Which of 13 crystals that contain cobalt comes to a net spin moment per atom of 0.312 μB, within 0.070 μB, was determined through successive PBE calculations in VASP, one candidate per run. The table below lists the candidates together with their volume per atom, taken from earlier calculations.

```
candidate    structure  volume per atom (Å³)
Fe2Co7Pd          P3m1                  11.6
MnFeCo3Pd3        P4mm                  13.2
TlCo3N           Pm-3m                  11.7
Mn2CoCuGeSn       P3m1                  14.4
Nb4Co2C          Fd-3m                  14.3
Cd3CoAgAu3        P4mm                  18.2
Co2Ag2As          Cccm                  15.0
V3Mn2CoC         Fd-3m                  11.4
CoNiSn2         P4/mmm                  16.0
LaIn4Co4      P6_3/mmc                  18.6
CoRuSi3          P-4c2                  13.2
AlGaFe4Co6      I4/mmm                  11.6
FeCo3Ni3Ru        Pmm2                  11.4
```

The choice was guided by earlier results for crystals that contain cobalt, in which a larger volume per atom usually accompanied a smaller net spin moment per atom.

For MnFeCo3Pd3, the first crystal calculated, the net spin moment per atom is 1.573 μB. The result lies above the target, and the search moves to a larger volume per atom. For Cd3CoAgAu3 (18.2 Å³) the calculation yields 0.177 μB. This is too low, so a crystal with a smaller volume per atom is taken next: CoNiSn2, with a volume per atom of 16.0 Å³. It gives 0.122 μB. Against the general tendency, CoNiSn2 lies further from the target, indicating that other factors besides the volume per atom play a part. As the value is below the target, Co2Ag2As is chosen next for its smaller volume per atom of 15.0 Å³, and it gives 0.000 μB. For Co2Ag2As, the value went in the opposite direction to that expected, so the volume per atom alone does not determine the outcome. As the value is below the target, Nb4Co2C is chosen next for its smaller volume per atom of 14.3 Å³, and it gives 0.278 μB. Its result meets the target of 0.312 μB within the tolerance, which identifies it as the crystal sought.